Our candidates are 10 crystals that contain silicon. The goal is a band gap of 1.67 eV, within 0.10 eV. Each calculation uses PBE0 in PySCF 2.15.1 and covers one crystal. Before these calculations, the structures had been relaxed with PBEsol. Here is the mean atomic mass of each candidate. These values are already known.

```
candidate  structure  mean atomic mass (u)
Si5Sn3          Amm2                    62
SiGe           P-6m2                    50
ZnSiN2          P3m1                    30
Si3Sn          P-4m2                    51
SiSn            Imm2                    73
SiSn            Pmma                    73
HfSiO4         F-43m                    45
HfSiO4          Cmmm                    45
Si3Ge          P-3m1                    39
Si2Sn           P3m1                    58
```

We can lean on earlier results for crystals that contain silicon. In those, crystals with a higher mean atomic mass mostly had a smaller band gap. The choice follows this trend.

Our first calculation is for HfSiO4 (F-43m). It gives 7.23 eV. Too high. The next candidate should have a higher mean atomic mass. We choose SiSn (Pmma), whose mean atomic mass is 73 u, and get 0.33 eV. That is too low. So next we pick a crystal with a lower mean atomic mass: Si5Sn3, at 62 u. It gives 1.08 eV. From the last two results, a straight line points to a mean atomic mass of roughly 53 u. We take Si3Sn, with 51 u, as the closest. It gives 1.46 eV. The result is too low. We move to a lower mean atomic mass and take SiGe (50 u). It gives 1.67 eV. It meets the target within the tolerance. We have found our crystal.